Search among crystals that contain aluminium for a target density

This search covers 13 crystals that contain aluminium. The target is a density of 4.520 g/cm³, within 0.300 g/cm³, calculated with PET-OMAD-S in UPET for one candidate at a time. Each candidate's mean atomic mass is known beforehand and given in the table.

| candidate | structure | mean atomic mass (u) |
|---|---|---|
| AlP | wurtzite | 29 |
| AlAgRuW | F-43m | 105 |
| AlIn2As3 | I-4m2 | 80 |
| AlSn3 | P4/mmm | 96 |
| AlSbAsP | R3m | 64 |
| Al4CoRu3 | Im-3m | 59 |
| Al2AsP | P3m1 | 40 |
| Al2Ga2InAs5 | R3m | 68 |
| Ti2Al3C4 | P6_3/mmc | 25 |
| AlAg6Sb | Pmm2 | 99 |
| Sc4Al3GaN8 | Pm | 28 |
| Al7InSb2As2P4 | Cm | 51 |
| Sr2AlCdHg4 | R-3m | 140 |

The choice is guided by earlier results for crystals that contain aluminium: in these, a higher mean atomic mass mostly accompanies a higher density.

The search begins with AlIn2As3. Its density is calculated as 5.061 g/cm³. Since the result is too high, Al2Ga2InAs5 is chosen next for its lower mean atomic mass of 68 u. The result is 4.748 g/cm³. The crystal therefore meets the requirement, and the search stops after two runs.